We want to find the pressure at which NaNdZr2O6 (Fm-3m) has a density of 5.79 g/cm³, allowing 0.03 g/cm³ either way. Each run is a calculation with PET-OMat-S in UPET. Runs are available at 0, 10, 15 and 20 GPa and at no other settings.

To begin, we try 15 GPa. The result is 5.68 g/cm³.

The result is too low, and pressure raises the density. Following that, we choose 20 GPa for the next run and obtain 5.80 g/cm³. This lies within the tolerance, so we are done.